For MoAs (I4_1md), we look for the biaxial strain in the (001) plane at which the density comes to 8.955 g/cm³, allowing a deviation of 0.008 g/cm³. Each run uses PBEsol in VASP 6.6.1. Calculations are available only at the following settings: -1, -0.5, 0, +0.5 and +1 %.

At -1 %, the first result is 8.996 g/cm³. Recall that stretching a crystal usually lowers its density. The value so far being too high, the next run takes 0 %, and the result is 8.918 g/cm³.

Next, a straight line through the two latest points suggests about -0.47 %. The nearest available choice, -0.5 %, yields 8.957 g/cm³. This is within the tolerance, so the search ends.